# Which pressure brings the lattice parameter c of Ti2PdPtSi4 (Pm) to a set value?

Which pressure gives Ti2PdPtSi4 (Pm) a lattice parameter c of 6.50 Å, to within 0.01 Å? Runs with MACE-MPA-0 in MACE 0.3.16 settle the question. For this task, you pick your runs from 0, 2.5, 5, 7.5 and 10 GPa and from nothing else.

At 0 GPa, the first calculation yields 6.69 Å. The current value is too high. From physics we know that pressure usually shortens the lattice parameters, so 2.5 GPa is the sensible next choice. It yields 6.61 Å. A straight line through the last two runs reaches the target at about 5.9 GPa. The nearest available setting is 5 GPa, which gives 6.57 Å. A linear estimate from the last two runs points to about 9.4 GPa. You take the closest setting, 10 GPa, and get 6.50 Å. That meets the target within the tolerance. The search ends here, after four runs.

The following table gathers the runs described above, in the order in which they ran.

| pressure (GPa) | c (Å) |
|---|---|
| 0 | 6.69 |
| 2.5 | 6.61 |
| 5 | 6.57 |
| 10 | 6.50 |